At which share of B replaced by Al does BAs (zinc blende) have a density of 5.3 g/cm³? We accept a deviation of 0.1 g/cm³. The calculations use PBEsol in VASP. The available settings are 0, 25, 50, 75 and 100 %. No other values can be used.

The search starts at 100 %, with a result of 3.7 g/cm³. Our first run took an end setting. The value came out too low. So we can only move in one direction. We try 50 % and get 4.3 g/cm³.

The result moved toward the target but did not reach it. So we go on to 25 % and get 4.7 g/cm³. The step helped, but not enough. The next run is further on, at 0 %. It gives 5.2 g/cm³. This is within the tolerance, so the search ends.